Our task is to find the biaxial strain in its plane that brings the band gap of ZrPI (single layer) to 1.72 eV, within 0.01 eV. Each trial is a calculation with PBE, run in FLEUR. The atomic positions and cell shapes had already been relaxed with PBEsol. The present calculations start from those structures. Not every setting can be computed. The runs are limited to 0, +1, +2 and +3 %.

A first calculation at +2 % gives 1.80 eV. We are above the target so far. To learn which way to go, we calculate at +3 % as well, which gives 1.86 eV. A linear estimate from the last two runs puts the target at about +0.7 %. The closest setting we can use is +1 %, and it gives 1.72 eV. At +1 % we obtain 1.72 eV, and the target is met. In total the search took three runs.